At which strain along [001] under uniaxial stress does the band gap of AlGa2SbAs2 (Cm) come to 0.389 eV, within 0.005 eV? This was determined from PBE+D3 calculations performed in CP2K. The geometries were taken from earlier relaxations performed with PBE. Runs are available at -2.25, -1.5, -0.75 and 0 % and at no other settings.

The first run was performed at 0 % and gave 0.315 eV.

An extreme setting was used for the first run, and its value fell short of the target. The remaining candidates therefore all lay to one side of it. Moving to -0.75 % gave 0.353 eV.

The last two results, joined by a straight line, point to about -1.46 %. A calculation at the nearest available setting, -1.5 %, gave 0.388 eV.

With this value inside the tolerance, the search was concluded.